The question is which strain along [100] under uniaxial stress gives Pt4Si3Ge (Pm) a mean nearest-neighbour distance of 2.4329 Å, within 0.0006 Å. Runs at several settings with PET-OMAD-S in UPET answer it. For reference, the available settings are -2, -1, 0, +1 and +2 %, and no others.

Starting at −2 %, the calculation gives 2.4245 Å. So far the result is too low, and stretching a crystal usually moves its atoms apart. The search therefore continues with 0 %, and the value becomes 2.4294 Å.

A straight line through the last two runs reaches the target at about +1.4 %. The nearest available setting is +1 %, which gives 2.4328 Å. With this, the target of 2.4329 Å is reached within the tolerance, and no further runs are needed.